Target: a volume per atom of 18.760 Å³ ± 0.006 Å³ for AlCuS2 (I-42d). Runs with SevenNet-l3i5 in SevenNet 0.13.0 vary the strain along [100] under uniaxial stress until the target is met. Runs are possible only at -1, 0, +1 and +2 %.

The first try uses −1 % and yields 18.675 Å³.

The current result is too low. It is known that stretching a crystal usually gives it more volume. This points to 0 %, which gives 18.720 Å³.

The linear estimate from the last two runs is about +0.9 %. We run at +1 %, the closest available setting, and get 18.762 Å³.

This lies within the tolerance, so the search ends after three runs.